The question here is at which strain along [0001] under uniaxial stress the density of ScAlO3 (R32) comes to 3.987 g/cm³, to within 0.004 g/cm³. Calculations with PBEsol in Quantum ESPRESSO are used to find it. The settings open to us are limited to -2, -1, 0, +1 and +2 %, so only these can be considered.

Our starting point is 0 %. There the result is 3.966 g/cm³. The result is too low. Physics helps with the next choice here: stretching a crystal usually lowers its density. Following this, we move to −2 %, which gives 4.007 g/cm³. If we draw a straight line through the last two results, it meets the target near −1.0 %. We therefore run at −1 %, the closest available setting, and obtain 3.986 g/cm³. This is within the tolerance, so the search ends here.

Let us collect the runs from this section in one table, keeping the order in which they were done.

```
strain (%)  density (g/cm³)
0                     3.966
−2                    4.007
−1                    3.986
```